Suppose we need a crystal with a gap between filled and empty levels of 2.12 eV, within 0.09 eV, from a set of 11 nitrogen-doped crystals that contain oxygen. Calculations with r2SCAN in the unnamed code are done for one candidate after another. The table below lists the change in volume per atom of each candidate, taken from earlier calculations.

```
candidate,crystal structure,defect,change in volume (%)
La2MgHfO6,P2_1/c,"N-doped, cell of 40 atoms",0.48
Ca2PtO4,Pbam,"N-doped, cell of 28 atoms",0.24
BaGeB2O6,R-3,"N-doped, cell of 40 atoms",0.58
Zn4SiSnO8,F-43m,"N-doped, cell of 56 atoms",0.06
GeSnO4,P2/c,"N-doped, cell of 24 atoms",1.05
HfO2,Pbca,"N-doped, cell of 48 atoms",0.32
La2Lu2Y2O9,P3m1,"N-doped, cell of 45 atoms",0.15
KBe2BO3F2,R32,"N-doped, cell of 36 atoms",0.76
La2Si2O7,P2_1/m,"N-doped, cell of 44 atoms",0.93
PbO2,Pa-3,"N-doped, cell of 48 atoms",0.47
AuO,P2_1/c,"N-doped, cell of 32 atoms",0.42
```

Earlier results for nitrogen-doped crystals that contain oxygen show that those with a larger change in volume per atom mostly have a larger gap between filled and empty levels. This guides the choice of the next candidate.

We begin with N-doped HfO2, which gives 1.16 eV. The value lies below the target, so the next candidate should have a larger change in volume per atom. We choose N-doped BaGeB2O6 (0.58 %) and obtain 2.18 eV. This is the crystal we wanted, and the search ended after two runs.